# Using pressure to adjust the c-axis Drude plasma energy of Tl (hcp)

Our task is to find the pressure that brings the c-axis Drude plasma energy of Tl (hcp) to 8.39 eV, within 0.05 eV. Each trial is a calculation with PBE, run in VASP. Runs can only be made at 0, 1.5, 3 and 4.5 GPa.

At 0 GPa, the starting point, the value comes out as 8.04 eV. The opening run, at one extreme of the settings, fell short of the target. Because of this, only settings on one side are left. We try 3 GPa next and obtain 8.77 eV. A straight line through the last two runs reaches the target at about 1.4 GPa. The nearest available setting is 1.5 GPa, which gives 8.39 eV. This meets the target of 8.39 eV within the tolerance. The search took three runs.